Here the question is which of 12 crystals that contain scandium reaches a volume per atom of 22.34 Å³, within 0.50 Å³. We answer it by calculating one candidate after another with r2SCAN in VASP 6.6.1.

The known mean atomic mass of the candidates is collected in the following table.

<table>
<tr><th>candidate</th><th>structure</th><th>mean atomic mass (u)</th></tr>
<tr><td>YSc2P3</td><td>P4/mmm</td><td>45.29</td></tr>
<tr><td>Sc3Al2InN6</td><td>C2</td><td>32.31</td></tr>
<tr><td>Sc3C2F</td><td>P-3m1</td><td>29.65</td></tr>
<tr><td>LaLuScAlO6</td><td>R3</td><td>48.18</td></tr>
<tr><td>ScTaN2</td><td>P6_3/mmc</td><td>63.48</td></tr>
<tr><td>YSc2AlInN5</td><td>C2/m</td><td>39.07</td></tr>
<tr><td>LaScAl2O6</td><td>R32</td><td>33.38</td></tr>
<tr><td>LaSc6GaN8</td><td>C2/m</td><td>36.90</td></tr>
<tr><td>Y2Sc2AlInAs6</td><td>P2/m</td><td>71.59</td></tr>
<tr><td>YSc2N3</td><td>P-3m1</td><td>36.81</td></tr>
<tr><td>LaSc3Al4O12</td><td>Im-3m</td><td>28.68</td></tr>
<tr><td>Ba4Y2ScAlSe10</td><td>Cm</td><td>88.27</td></tr>
</table>

The choice follows a trend from earlier results for crystals that contain scandium: those with a higher mean atomic mass mostly have a larger volume per atom.

For the first candidate, LaSc3Al4O12, the calculation gives 9.77 Å³. To raise the result, the next candidate is ScTaN2, whose mean atomic mass of 63.48 u is higher. It gives 10.79 Å³. That is too low, so the next candidate has a higher mean atomic mass: Ba4Y2ScAlSe10, at 88.27 u. It gives 29.63 Å³. From the last two results, a linear estimate places the target at a mean atomic mass of about 78.68 u. We choose Y2Sc2AlInAs6, whose mean atomic mass of 71.59 u is nearest, and obtain 22.16 Å³. This crystal is the one the search looks for, so the search ends.